# Screening of crystals of three elements for a chosen value of the minimum optical phonon frequency

Which of 11 crystals of three elements reaches a minimum optical phonon frequency of 88.8 cm⁻¹ within 4.0 cm⁻¹? I address this with MACE-MPA-0 calculations in MACE 0.3.16, one candidate after another.

From earlier calculations, I have the following values of bulk modulus for the candidates.

| candidate | structure | bulk modulus (GPa) |
|---|---|---|
| ZnSiSb2 | R3m | 45.5 |
| TaNbCo6 | P4/mmm | 237.7 |
| MnCoRh6 | P-6m2 | 213.6 |
| CoNi3Ag4 | R3m | 123.2 |
| Ga5SbP4 | Imm2 | 72.4 |
| Mg3Hg5O8 | Pm | 86.1 |
| Zn2CuO3 | P6_3mc | 126.5 |
| TaWGe4 | P4/mmm | 168.5 |
| AlCo2Ni | P-6m2 | 174.5 |
| TaVB2 | P-6m2 | 167.5 |
| Fe6Pd5Pt | P4/mmm | 173.0 |

In earlier results for crystals of three elements, candidates with a higher bulk modulus mostly showed a higher minimum optical phonon frequency. I choose the next candidate accordingly. I start with Fe6Pd5Pt, whose minimum optical phonon frequency comes out as 41.5 cm⁻¹. The result falls short of the target. I therefore choose TaNbCo6, whose bulk modulus is higher at 237.7 GPa, and obtain 121.1 cm⁻¹. The last two results, joined by a straight line, place the target at a bulk modulus of roughly 211.4 GPa. I take MnCoRh6, whose bulk modulus of 213.6 GPa is closest, and obtain 87.5 cm⁻¹. This crystal matches the target of 88.8 cm⁻¹ within the tolerance, so it is the one I was looking for. The search took three runs.